In this exercise we ask at which pressure the lattice parameter a of LaC2 (I4/mmm) reaches 3.79 Å, within 0.01 Å. We answer it with PBEsol calculations in VASP. Keep in mind that results can be obtained for 0, 4, 8 and 12 GPa only, so those are the settings we can check.

As a starting point we take 0 GPa, which gives 3.89 Å.

The value so far is too high. Since pressure usually shortens the lattice parameters, the next setting should be 8 GPa. It gives 3.79 Å.

The result falls within the tolerance, so the search is finished after two runs.